## Selection of a crystal by transverse speed of sound from crystals of space group R3m

We sought, among 11 crystals of space group R3m, a crystal with a transverse speed of sound of 2.361 km/s to within 0.090 km/s. Candidates were calculated one after another with PET-OMat-S using UPET 0.3.1. The candidates and their previously known mean atomic mass are as follows.

```
candidate,mean atomic mass (u)
HgCdTe2,142.05
Zn2AuIrGe2,110.87
ScInN2,46.95
NaLiMgMn3O8,24.79
CuSnTeSe,97.21
CaHfPN,65.89
Ga7Sb3P4,69.80
Al3Ga2Sb3As2,73.55
Ga2In3As2P3,72.67
Ga5SbAs4,77.01
VAlC2,25.49
```

For crystals of space group R3m, earlier results indicate that the transverse speed of sound is mostly lower where the mean atomic mass is higher. The search made use of this relation.

1. We began with ScInN2, for which the transverse speed of sound is 3.060 km/s.
2. With the value above the target, the search moved to Al3Ga2Sb3As2, a crystal with a higher mean atomic mass (73.55 u), which gives 2.652 km/s.
3. Linear estimation from the two most recent results points to a mean atomic mass of about 92.52 u. Among the remaining crystals, CuSnTeSe, with 97.21 u, is closest and gave 1.624 km/s.
4. Fitting a straight line to the last two points, the target corresponds to a mean atomic mass near 80.25 u. Ga5SbAs4, at 77.01 u, is the nearest candidate left and yields 2.638 km/s.

With the target set at 2.361 km/s, the search did not yield a matching crystal. The rule applied throughout, together with the results obtained, constrains the mean atomic mass of the wanted crystal to lie between 77.01 u and 97.21 u. None of the candidates not yet examined falls in this window, and the best approximation remains Ga5SbAs4, with 2.638 km/s.